Screening films with (110) faces that contain arsenic by work function

This search looks for a work function of 4.84 eV, within 0.04 eV, among 10 films with (110) faces that contain arsenic. Each candidate is calculated in turn with PBE in GPAW 26.7.0. Earlier calculations give the mean nearest-neighbour distance of each candidate, as listed below.

```
candidate,crystal structure,film,mean nearest-neighbour distance (Å)
CuSnAs2(110),I-42d,4.1 Å,2.410
GaAlAs2(110),P4/mmm,8.0 Å,2.625
RuOsAs4(110),P2/m,8.0 Å,2.412
AlGeAsSe(110),P4/mmm,13.7 Å,2.638
LaIr2As2(110),P4/nmm,8.7 Å,2.592
BAs(110),zinc blende,5.1 Å,2.054
AlBAs2(110),C2/m,7.0 Å,2.070
CoCuAs4(110),P-1,5.8 Å,2.317
Tl2BiAs(110),–,"9 Å, Bi at the surface",2.764
Al5As3N2(110),–,"10 Å, N at the surface",2.177
```

The choice of candidates follows a trend in earlier results for films with (110) faces that contain arsenic. There, a larger mean nearest-neighbour distance mostly comes with a smaller work function.

1. BAs(110) is calculated first. The result is 5.50 eV.
2. The result is too high. We therefore pick a crystal with a larger mean nearest-neighbour distance: CuSnAs2(110), at 2.410 Å. It gives 5.03 eV.
3. By a linear estimate, the target corresponds to a mean nearest-neighbour distance of about 2.554 Å. LaIr2As2(110), at 2.592 Å, is the nearest remaining choice. It yields 3.96 eV.
4. We draw a straight line through the last two results. It places the target near a mean nearest-neighbour distance of 2.442 Å. The nearest remaining candidate, RuOsAs4(110) at 2.412 Å, gives 4.88 eV.

It matches 4.84 eV within the tolerance. The search ends after four runs.